Calculations with PBEsol in GPAW 26.7.0 serve to find the pressure at which the band gap of GaAlAs2 (P3m1) equals 1.07 eV within 0.02 eV. Runs could be performed at 0, 2, 4 and 8 GPa and at no other settings.

At 4 GPa, the first run yields 0.95 eV.

The value falls short of the target, and the way to go is not yet known. A run at 2 GPa gives 0.84 eV.

By a linear estimate from the last two runs, the target lies at about 6.2 GPa. The nearest setting, 8 GPa, yields 1.08 eV.

The search thus ends after three runs, the target of 1.07 eV being met within the tolerance.

The table below summarizes every run, arranged in the sequence in which it was performed.

```
pressure (GPa),band gap (eV)
4,0.95
2,0.84
8,1.08
```